Which of the 10 aluminium-doped crystals that contain oxygen reaches a change in volume per atom of -2.10 %, within 0.20 %? The candidates are calculated in turn with MACE-MPA-0, using MACE 0.3.16.

Earlier calculations give the distance to the site's neighbours for each candidate, as shown below.

| candidate | crystal structure | defect | mean distance to neighbours (Å) |
|---|---|---|---|
| LaNbSi2O8 | I-4m2 | Al-doped, cell of 48 atoms | 1.8151 |
| BaZrO3 | cubic perovskite | Al-doped, cell of 40 atoms | 2.0479 |
| Mg5Zn3O8 | C2/m | Al-doped, cell of 32 atoms | 1.9733 |
| Mg4ZnO5 | C2/m | Al-doped, cell of 30 atoms | 1.9852 |
| ZnCdSn2O6 | R3 | Al-doped, cell of 40 atoms | 1.9364 |
| Ba2ZrSnO6 | Fm-3m | Al-doped, cell of 40 atoms | 2.0292 |
| HfSiO4 | P2_1 | Al-doped, cell of 24 atoms | 1.7681 |
| TiSiO4 | P-6m2 | Al-doped, cell of 36 atoms | 1.7538 |
| ZnGeO3 | R3c | Al-doped, cell of 40 atoms | 1.9139 |
| Y2ZnNiO6 | R-3 | Al-doped, cell of 40 atoms | 1.9179 |

For aluminium-doped crystals that contain oxygen, earlier results indicate that a larger distance to the site's neighbours mostly goes with a smaller change in volume per atom, and the choice of candidates is guided by this.

For Al-doped TiSiO4, taken first, the result is 1.94 %.

Since the value lies above the target, Al-doped ZnGeO3 follows, with its larger distance to the site's neighbours of 1.9139 Å. It yields -0.09 %.

Too high. We move to a larger distance to the site's neighbours and take Al-doped Mg4ZnO5, whose distance to the site's neighbours is 1.9852 Å. The result is 0.73 %.

This departs from the rule of thumb: Al-doped Mg4ZnO5 lies further from the target. The distance to the site's neighbours is thus not the only factor, and the search proceeds. Since the value lies above the target, Al-doped BaZrO3 follows, with its larger distance to the site's neighbours of 2.0479 Å. It yields -2.08 %.

This crystal is therefore the one that was sought, and the search ends here.